Calculations with CHGNet 0.3.0 in the chgnet package were run one candidate at a time to find which of 14 crystals of two elements gives a mean nearest-neighbour distance of 2.629 Å within 0.030 Å. The mean atomic mass of each candidate was already known and is listed below.

| candidate | structure | mean atomic mass (u) |
|---|---|---|
| CoS2 | Pa-3 | 41.0 |
| CdO | P4_2/mnm | 64.2 |
| CdF2 | fluorite | 50.1 |
| GeO2 | Pccn | 34.9 |
| RuSe2 | rutile | 86.3 |
| ScGa3 | Cu3Au type | 63.5 |
| CrSi | P2_13 | 40.0 |
| AgIr | Cmmm | 150.0 |
| V3Ga | Pm-3n | 55.6 |
| Ru3Mo | Cu3Au type | 99.8 |
| WP | I4_1md | 107.4 |
| Mn5B2 | C2/c | 42.3 |
| Cu3Sn | P6_3/mmc | 77.3 |
| CdS | P6_3mc | 72.2 |

The candidates were ordered using a trend found in earlier results for crystals of two elements: those with a higher mean atomic mass mostly had a larger mean nearest-neighbour distance. The initial candidate, CoS2, yielded a mean nearest-neighbour distance of 2.200 Å. Too low. The next candidate, Cu3Sn, had a higher mean atomic mass (77.3 u) and gave 2.630 Å. The requirement was met, and no further crystals were examined.